## Searching films that contain gallium for a wanted work function

The goal is to find, among 9 films that contain gallium, one with a work function of 4.56 eV to within 0.02 eV. We compute the work function candidate by candidate, using PBE in the unnamed code.

From earlier calculations we already know the mean nearest-neighbour distance of each candidate:

```json
[
  {"candidate": "Ca3Al2GaSb(100)", "crystal structure": "Imm2", "film": "4.3 Å", "mean nearest-neighbour distance (Å)": 2.845},
  {"candidate": "GaNi2As(100)", "crystal structure": "Pmn2_1", "film": "10.4 Å", "mean nearest-neighbour distance (Å)": 2.343},
  {"candidate": "GaIn4Bi5(100)", "crystal structure": "I-4m2", "film": "7.2 Å", "mean nearest-neighbour distance (Å)": 2.913},
  {"candidate": "GaIn5Pt3(100)", "crystal structure": "I-4m2", "film": "9.1 Å", "mean nearest-neighbour distance (Å)": 2.696},
  {"candidate": "Ga3AlN4(010)", "crystal structure": "C2/m", "film": "4.5 Å", "mean nearest-neighbour distance (Å)": 2.043},
  {"candidate": "GaCoCuAs(010)", "crystal structure": "Pmn2_1", "film": "5.8 Å", "mean nearest-neighbour distance (Å)": 2.429},
  {"candidate": "Ga2Fe3Co5(110)", "crystal structure": "–", "film": "10 Å, Ga at the surface", "mean nearest-neighbour distance (Å)": 2.415},
  {"candidate": "Al2GaNi3(11-20)", "crystal structure": "–", "film": "8 Å, Ga at the surface", "mean nearest-neighbour distance (Å)": 2.459},
  {"candidate": "Mn2AlGa(110)", "crystal structure": "Pmmm", "film": "8.7 Å", "mean nearest-neighbour distance (Å)": 2.615}
]
```

Going by earlier results for films that contain gallium, those whose mean nearest-neighbour distance is larger mostly have a work function that is smaller. That steers the next pick. Starting with Ga3AlN4(010), we get a work function of 4.74 eV. The value is too high. A crystal with a larger mean nearest-neighbour distance is taken next, Ga2Fe3Co5(110) (2.415 Å), and gives 4.63 eV. If the change between the last two results were linear, the target would sit at a mean nearest-neighbour distance of about 2.652 Å. Among those left, Mn2AlGa(110) is closest at 2.615 Å. It gives 4.56 eV. This is the crystal that meets 4.56 eV, and we stop.